**Which of the crystals that contain oxygen reaches the wanted density**

The goal is to find, among 12 crystals that contain oxygen, one with a density of 8.43 g/cm³ ± 0.20 g/cm³. Each candidate is calculated with RPBE in GPAW. For all candidates, the mean atomic mass is known in advance:

\begin{tabular}{lrr}
\hline
candidate & structure & mean atomic mass (u) \\
\hline
Y2O3 & R-3c & 45.2 \\
SiGe3O8 & Pmm2 & 31.2 \\
SiGe3O8 & Pmmm & 31.2 \\
Si2GeSnO8 & Cmm2 & 31.3 \\
ScAlCu2O4 & P-3m1 & 32.9 \\
ScNbO4 & P-4m2 & 33.6 \\
GeO2 & P3\_221 & 34.9 \\
HfO2 & P4\_2/nmc & 70.2 \\
NbAlO4 & P-4m2 & 30.6 \\
TiSnPb2O6 & I4/m & 67.7 \\
AlInCu2O4 & P-3m1 & 41.6 \\
SiGeO4 & F-43m & 27.5 \\
\hline
\end{tabular}

Earlier results for crystals that contain oxygen show that those with a higher mean atomic mass mostly have a higher density. This guides the choice of the next candidate.

The first candidate is SiGeO4, with a density of 2.29 g/cm³. Too low. The next candidate, TiSnPb2O6, has a higher mean atomic mass of 67.7 u and gives 8.32 g/cm³. This is the crystal the search was looking for.